The aim is to find which of 11 films that contain indium has a surface energy of 0.59 J/m², within 0.05 J/m². The surface energy is calculated for one candidate at a time with PET-OMat-S in UPET.

The table lists the mean nearest-neighbour distance of each candidate, taken from earlier calculations.

\begin{tabular}{lrrr}
\hline
candidate & crystal structure & film & mean nearest-neighbour distance (Å) \\
\hline
Ga3In2P5(11-20) & R3m & 7.9 Å & 2.4160 \\
VInC2(11-20) & R3m & 6.8 Å & 1.9222 \\
GaInBiAs(11-20) & R3m & 4.4 Å & 2.5793 \\
Sc3InN4(110) & P4/mmm & 11.3 Å & 2.2216 \\
InFeCo2(110) & Heusler & 4.2 Å & 2.4549 \\
Ga2InN3(100) & Cmc2\_1 & 15.0 Å & 1.9722 \\
Al2InN3(10-10) & P-3m1 & 10.5 Å & 1.9630 \\
GaIn3As2P2(010) & Cm & 10.4 Å & 2.5028 \\
InAgSe2(11-20) & P3m1 & 8.6 Å & 2.5838 \\
In3SbAs2(100) & I-4m2 & 4.4 Å & 2.6663 \\
MgZrInRu(110) & P4mm & 6.9 Å & 2.7784 \\
\hline
\end{tabular}

The candidates are films that contain indium. For such films that contain indium, earlier results link a larger mean nearest-neighbour distance with a lower surface energy in most cases. The choice relies on this link.

1. The search starts with In3SbAs2(100), which gives 0.34 J/m².
2. The value falls short of the target, so the search moves to a smaller mean nearest-neighbour distance. InAgSe2(11-20), at 2.5838 Å, gives 0.13 J/m².
3. Contrary to the expected trend, InAgSe2(11-20) moved the value away from the target. The mean nearest-neighbour distance is therefore not the only factor, and the search goes on. Since the value is below the target, a crystal with a smaller mean nearest-neighbour distance is chosen next. This is Ga3In2P5(11-20) (2.4160 Å), which gives 0.60 J/m².

At 0.60 J/m², Ga3In2P5(11-20) reaches the target. In total, three runs were needed.